Adjustment of strain along [100] under uniaxial stress to reach a specified minimum direct gap for AlIn3N4 (Pm)

A target minimum direct gap of 0.30 eV for AlIn3N4 (Pm), within 0.01 eV, is approached by varying the strain along [100] under uniaxial stress, with each run computed using PBEsol in VASP. The search was confined to the discrete settings -2, -1, 0, +1 and +2 %.

The search is started at −1 %, where 0.41 eV is obtained. Since the value is too high and its dependence on the setting is not yet known, a run at −2 % is added, giving 0.45 eV. The target is estimated at roughly +1.7 % by a straight line through the last two points. The calculation is performed at the nearest available setting, +2 %, giving 0.24 eV. Linear estimation based on the last two runs gives a setting of about +0.9 %. The run at +1 %, the closest available, results in 0.30 eV. With this value, the target of 0.30 eV is reached within the tolerance after four runs, and the search was stopped.